## Finding the strain along [0001] under uniaxial stress that gives WSi2 (P6_222) a set extinction coefficient at 589 nm

Target: an extinction coefficient at 589 nm of 1.331 for WSi2 (P6_222), within 0.020. Calculations with r2SCAN (shifted to the HSE06 gap) in VASP 6.6.1 search over strain along [0001] under uniaxial stress. Only the settings -1, 0, +1 and +2 % are available for runs.

The search starts at 0 % and gets 1.481. That is too high, and one run does not show which way to go. A second run at -1 % gives 1.591. The last two runs, joined by a straight line, point to about +1.4 %. +1 % is the closest available and gives 1.340. The result lies within tolerance, and the search is complete after three runs.